Search over biaxial strain in the (0001) plane for a given band gap in Sc2GaInO6 (R3)

Calculations with PBEsol in SIESTA 5.4.2 serve to determine the biaxial strain in the (0001) plane at which Sc2GaInO6 (R3) reaches a band gap of 3.15 eV, within 0.01 eV. Relaxation of the structures had been done with r2SCAN in advance. Calculations can be carried out only at the following settings: 0, +0.5, +1 and +1.5 %.

The search starts at 0 %, which gives 3.19 eV.

With the first run at the end of the available range and its result too high, all remaining candidates lie on one side. +1 % is tried next and gives 3.11 eV.

The last two runs, joined by a straight line, put the target near +0.50 %. +0.5 % is the closest available setting and gives 3.15 eV.

That result lies within the tolerance, so the search stops here after three runs.